We look for the pressure that brings the minimum optical phonon frequency of Sn3Te2Se (P-3m1) to 78 cm⁻¹, allowing a deviation of 2 cm⁻¹. The runs are PET-OMAD-S calculations carried out in UPET. Here the available settings are 0, 2, 4 and 8 GPa, and results exist for no others.

The first run, at 0 GPa, gives 31 cm⁻¹. We started at one end of the available settings, and the value there is too low. Only the settings on the opposite side can help, so the next run uses 2 GPa and yields 55 cm⁻¹. Taking the last two runs as points on a straight line puts the target at roughly 3.9 GPa. Running at 4 GPa, as near to that as the settings allow, gives 70 cm⁻¹. We are closer but not yet there, so the next run goes further, to 8 GPa, and gives 79 cm⁻¹. Since this lies within the tolerance of the target value, we stop here, having made four runs in total. Interpolating between the runs, we estimate that a value of exactly 78 cm⁻¹ would lie at about 7.56 GPa.

The table below lists every run described above, in the order in which it was carried out.

| pressure (GPa) | min. optical phonon at Γ (cm⁻¹) |
|---|---|
| 0 | 31 |
| 2 | 55 |
| 4 | 70 |
| 8 | 79 |